Question: at which pressure does the density of Sc2GeTe2Se2 (I-4m2) reach 5.22 g/cm³, within 0.02 g/cm³? The answer is obtained from MACE-MPA-0 calculations in MACE 0.3.16. Calculations are available only at 0, 1, 2, 3 and 4 GPa.

Run 1: 0 GPa, result 5.11 g/cm³. It is known that pressure raises the density. As the value so far is too low, the search continued with 1 GPa. The result was 5.21 g/cm³. The deviation from the target 5.22 g/cm³ is within the tolerance, so the search stops here.